# Crystals that contain sodium screened for a wanted Debye temperature

We searched 14 crystals that contain sodium for one with a Debye temperature of 383.9 K, within 20.0 K. Each candidate was calculated in turn with PBEsol in VASP.

We list below the mean nearest-neighbour distance of each candidate. The values come from earlier calculations.

| candidate | structure | mean nearest-neighbour distance (Å) |
|---|---|---|
| NaZnF3 | cubic perovskite | 2.16 |
| NaTi2BiO6 | P4/mmm | 2.07 |
| Na2LiCo3O6 | C2/m | 1.99 |
| Na2LiRh3O6 | C2/m | 2.11 |
| NaO3F | P2_13 | 1.78 |
| CsRbNaYCl6 | F-43m | 2.84 |
| Cs2NaYF6 | Fm-3m | 2.39 |
| NaIn3 | Cu3Au type | 3.27 |
| K3NaI4 | Pm-3m | 3.44 |
| NaTaN2 | R-3m | 2.20 |
| Na3PSe4 | I-43m | 2.50 |
| NaCu2 | cubic Laves | 2.66 |
| Na3AgBr4 | Pm-3m | 2.92 |
| NaMnAs | P4/nmm | 2.66 |

Earlier results for crystals that contain sodium show that those with a larger mean nearest-neighbour distance mostly have a lower Debye temperature. We used this to guide the choice. CsRbNaYCl6 was calculated first. It gives 203.7 K. The value is too low. The next candidate, Cs2NaYF6, has a smaller mean nearest-neighbour distance of 2.39 Å and gives 265.0 K. To raise the result, we chose NaTi2BiO6, whose mean nearest-neighbour distance is smaller (2.07 Å). This gives 562.4 K. A straight line through the last two results points to a mean nearest-neighbour distance near 2.26 Å. The nearest candidate left is NaTaN2 (2.20 Å), and it gives 509.8 K. The search ends here with no result. The mean nearest-neighbour distance sought lies between 2.20 Å and 2.39 Å, as follows from the computed values and the search rule. None of the uncomputed candidates falls in this window. The closest result remains that of Cs2NaYF6, at 265.0 K, against a target of 383.9 K.